Sought here is a crystal among 10 crystals of space group I4/mmm with a minimum direct gap of 3.537 eV, within 0.200 eV. Values come from HSE06@PBE in GPAW, one candidate at a time. Before the calculations, each structure was relaxed with PBEsol. Already known for every candidate is its mean atomic mass, given here.

```
candidate  mean atomic mass (u)
K5Sr2As3                     60
CaO2                         24
Ba4Bi2O                     140
BaO2                         56
Nb2O5                        38
Mg3H2Cl4                     24
K2PtH4                       40
Y2SeO2                       58
BaS2                         67
BaSe2                        98
```

Among crystals of space group I4/mmm, earlier results show that a higher mean atomic mass mostly goes with a smaller minimum direct gap, and the choice follows this.

Starting with BaO2 gives 3.898 eV. With the value too high, BaS2 is tried next for its higher mean atomic mass of 67 u. Result: 2.179 eV. From the last two results, a straight line points to a mean atomic mass near 58 u. Running Y2SeO2, at 58 u, gives 3.627 eV. That matches the target of 3.537 eV, so this is the crystal the search was looking for. Total: three runs.